The task is to find, among 15 crystals that contain niobium, a crystal whose formation energy is -0.42 eV/atom to within 0.10 eV/atom. Each candidate is calculated in turn with r2SCAN, using the unnamed plane-wave code.

We can use the mean atomic mass, which is already known for all candidates, and which the table below lists.

| candidate | mean atomic mass (u) |
|---|---|
| NbVSi2 (Pmmm) | 50 |
| NbV2C (Cmcm) | 52 |
| ScNbO4 (I4_1/a) | 34 |
| Nb4MoCN4 (P3m1) | 54 |
| NbWSi2Ge2 (Cmmm) | 80 |
| NbNiWMo (F-43m) | 108 |
| HfNb3O8 (P-42m) | 49 |
| NbAs (I4_1md) | 84 |
| Li2TaNbO6 (R3) | 38 |
| Zr2HfNbW4Si8 (Pm) | 88 |
| Y2HfNbO7 (Cm) | 51 |
| Sc2TaNbO8 (Cmmm) | 41 |
| NbAl5Pt2 (I4/mmm) | 77 |
| NbIrRu2O8 (Imm2) | 51 |
| Ta2NbC3 (Immm) | 82 |

The choice of candidates is guided by earlier results for crystals that contain niobium, in which a higher mean atomic mass mostly comes with a higher formation energy.

1. We begin the search with Nb4MoCN4, obtaining a formation energy of -0.97 eV/atom.
2. The result lies below the target. Following the rule of thumb, we pick a crystal whose mean atomic mass is higher, namely NbAl5Pt2 (77 u), and obtain -0.69 eV/atom.
3. Since we are below the target, the next candidate should have a higher mean atomic mass. We choose Ta2NbC3, whose mean atomic mass is 82 u, and get -0.73 eV/atom.
4. Against our expectation, the result for Ta2NbC3 moved away from the target, a reminder that the mean atomic mass is only a rough guide. The search continues. Because the value is below the target, we look for a higher mean atomic mass and take Zr2HfNbW4Si8 (88 u). Its result is -0.36 eV/atom.

This is the crystal we wanted, found after four runs.